The question is at which pressure the mean nearest-neighbour distance of Co4Ni5Cu3 (Pmm2) reaches 2.387 Å, within 0.003 Å. I answer it with PBEsol calculations in VASP 6.6.1. The set of settings I can compute is fixed to 0, 5, 10, 15 and 20 GPa, and no other setting can be checked.

I begin with a run at 0 GPa and obtain 2.447 Å.

The last run left the value too high. Given that pressure usually brings the atoms closer together, the next setting should be 10 GPa. With it I get 2.415 Å.

A straight line through the last two runs reaches the target at about 18.8 GPa. The nearest available setting is 20 GPa, which gives 2.388 Å.

This is close enough to 2.387 Å, so no further run is needed.

I list the complete sequence of runs below, in the order in which I performed them.

\begin{tabular}{lr}
\hline
pressure (GPa) & mean nearest-neighbour distance (Å) \\
\hline
0 & 2.447 \\
10 & 2.415 \\
20 & 2.388 \\
\hline
\end{tabular}